**Biaxial strain in the (10-10) plane and the band gap of LiBr (NiAs type)**

At which biaxial strain in the (10-10) plane does LiBr (NiAs type) reach a band gap of 4.975 eV, to within 0.010 eV? This is settled by PBE+SOC calculations run in SIESTA 5.4.2. Available settings for the runs: -3, -2, -1 and 0 %, and no others.

A first run is made at 0 % and gives 4.774 eV.

Since the opening run already used the extreme setting and fell short, the search can only move one way from here. Running -1 % next: 4.855 eV.

The value moved toward the target without reaching it. A run further along, at -2 %, returns 4.924 eV.

Drawing a straight line through the two latest results puts the target at about -2.7 %, so -3 % is used as the nearest available setting. Result: 4.972 eV.

That is within tolerance, so the search stops here.